The question is which of 9 crystals of space group Amm2 that contain sulfur has a bulk modulus of 78.9 GPa, within 1.0 GPa. We calculate the bulk modulus with Stillinger-Weber in LAMMPS, one candidate at a time.

So before starting, here is the mean nearest-neighbour distance of each candidate, as found in earlier calculations.

| candidate | mean nearest-neighbour distance (Å) |
|---|---|
| ZnCdHg2S4 | 2.441 |
| ZnCd3TeSe2S | 2.561 |
| Hg4TeSeS2 | 2.587 |
| Zn4TeSeS2 | 2.420 |
| Zn4TeSe2S | 2.436 |
| Cd4TeSeS2 | 2.576 |
| Cd4Te2SeS | 2.636 |
| Zn4Te2SeS | 2.471 |
| CdHg3TeSeS2 | 2.584 |

Among crystals of space group Amm2 that contain sulfur, a larger mean nearest-neighbour distance has mostly gone with a lower bulk modulus in earlier results, so we can use the mean nearest-neighbour distance as a guide.

The first candidate is ZnCd3TeSe2S, which gives 57.7 GPa. Too low. We go to a smaller mean nearest-neighbour distance and take ZnCdHg2S4, whose mean nearest-neighbour distance is 2.441 Å. That gives 66.8 GPa. The value is below the target, so we move to Zn4TeSeS2, with its smaller mean nearest-neighbour distance of 2.420 Å. It gives 85.6 GPa. A linear estimate from the last two results points to a mean nearest-neighbour distance of roughly 2.427 Å. So we take Zn4TeSe2S, whose mean nearest-neighbour distance is 2.436 Å, and get 79.5 GPa. So this crystal is the match, and the search ends after four runs.